## Finding the biaxial strain in the (001) plane at which Ti3SnO8 (C2/m) reaches the wanted minimum direct gap

To see where the minimum direct gap of Ti3SnO8 (C2/m) comes to 1.584 eV within 0.006 eV, I varied the biaxial strain in the (001) plane and calculated each case with LDA in VASP 6.6.1. Of all the settings, only -1.2, 0, +1.2 and +2.4 % are open to me for runs.

At +1.2 %, the first result was 1.604 eV. The value was above the target. Since a single run doesn't show the direction, I made a second one at -1.2 %, which gave 1.700 eV. This made things worse, so I went the other way, to +2.4 %, and found 1.587 eV. This meets the target of 1.584 eV within the tolerance, and I ended the search after three runs.